The aim was to find the biaxial strain in its plane at which the electron affinity of ZnO (single layer) reached 3.248 eV, within 0.020 eV. Each run was a PBE+D4+U calculation in VASP 6.6.1. Runs were possible only at 0, +0.75, +1.5 and +3 %.

A first run was made at 0 %, giving 3.125 eV. The value from the first run, made at the edge of the available settings, was too low. This left settings on one side only. +1.5 % came next and gave 3.353 eV. A linear estimate from the last two runs put the target at about +0.81 %, so the next run was at +0.75 %, the closest setting available. It gave 3.239 eV. Since this lay within the tolerance, the search was complete.